Finding the pressure that gives HfTiO4 (R-3m) a target effective electron mass

The aim of this search is to find the pressure at which the effective electron mass of HfTiO4 (R-3m) reaches 0.848 mₑ, within 0.005 mₑ. Each run is a PBEsol calculation in VASP 6.6.1. No run can be made at settings other than 0, 5, 10, 15 and 20 GPa.

The search starts at 0 GPa, where the result is 0.954 mₑ. Because the first run was made at an extreme setting and came out too high, every remaining choice lies on one side of it. The workflow therefore moves to 10 GPa, and this run returns 0.892 mₑ. A straight line through the last two runs reaches the target at about 17.1 GPa. The nearest available setting is 15 GPa, which gives 0.864 mₑ. A linear estimate from the last two results places the target near 17.9 GPa. The next run is therefore at 20 GPa, the closest setting available, and it gives 0.851 mₑ. This result is within the tolerance, so the search ends here.

Here is the complete set of runs from this workflow, arranged by the order of execution.

```
pressure (GPa),electron mass (mₑ)
0,0.954
10,0.892
15,0.864
20,0.851
```